### Target formation energy among crystals that contain germanium

The search covers 10 crystals that contain germanium, with a target formation energy of -2.37 eV/atom and a tolerance of 0.09 eV/atom. The formation energy of one candidate at a time is calculated with PBEsol in Quantum ESPRESSO. Previously calculated values of mean nearest-neighbour distance are as follows.

| candidate | structure | mean nearest-neighbour distance (Å) |
|---|---|---|
| ZrHfGe2O8 | Pmm2 | 1.94 |
| HfSi2GeO8 | P-1 | 1.81 |
| Ni4Si3Ge | P2_1 | 2.28 |
| NiPdSiGe | Pmn2_1 | 2.36 |
| ZrHfNbGeO8 | Pm | 1.98 |
| HfSiGeC | P3m1 | 2.08 |
| MgGeSe3 | R3c | 2.50 |
| Ge4SnSe5 | R3m | 2.72 |
| Hf3Rh3SiGe2 | P-6 | 2.55 |
| Sc2AgGeN4 | P-6m2 | 2.03 |

Earlier results for crystals that contain germanium show that a larger mean nearest-neighbour distance mostly comes with a higher formation energy. This trend guides the choice of candidates.

Candidate 1 is HfSi2GeO8, and the result is -2.63 eV/atom. With the result too low, the search turns to a larger mean nearest-neighbour distance. ZrHfGe2O8, with 1.94 Å, gives -2.42 eV/atom. The result agrees with the target of -2.37 eV/atom within the tolerance. The search ends with this crystal.